Target degree of spin polarisation near the Fermi level: 19.28 %, within 2.00 %. Candidates: 11 crystals of two elements. Calculated one by one, SCAN, VASP. Crystal structures: relaxed with r2SCAN first. The values here were calculated on those. Candidates and their mean atomic mass, known in advance:

| candidate | structure | mean atomic mass (u) |
|---|---|---|
| ZrMn2 | cubic Laves | 67.03 |
| CoNi3 | P6_3/mmc | 58.75 |
| CoCu3 | P6_3/mmc | 62.39 |
| CrTe | NiAs type | 89.80 |
| Ni3Pt | Cu3Au type | 92.79 |
| CoPd3 | P6_3/mmc | 94.55 |
| AlCo | P2_13 | 42.96 |
| Ti3Cu4 | I4/mmm | 56.83 |
| CoGe | P2_13 | 65.78 |
| V3Cu | Pm-3n | 54.09 |
| LuNi5 | P6/mmm | 78.07 |

Earlier results on crystals of two elements: mean atomic mass and degree of spin polarisation near the Fermi level mostly rise together. A higher mean atomic mass usually means a higher degree of spin polarisation near the Fermi level. This guides which candidate to try.

V3Cu first. Result: 27.61 %. The value is too high. With a lower mean atomic mass of 42.96 u, AlCo is next and gives 18.47 %. This is the crystal we were looking for. The search ends.